Biaxial strain in the (010) plane as a means of setting the in-plane stress of AlSbCl6 (C2/m)

Using VASP with HSE06+D3, we determine the biaxial strain in the (010) plane at which the in-plane stress of AlSbCl6 (C2/m) comes to 0.062 GPa, allowing a tolerance of 0.006 GPa. Runs are limited to -1, -0.5, +0.5 and +1 %, and no intermediate settings are available.

We begin at +0.5 %, which gives 0.024 GPa. Physically, more stretching needs more tensile stress. As the value so far is too low, the next run was made with +1 %, which yields 0.061 GPa. The target value is thus reached within the tolerance, and the search ends at this point.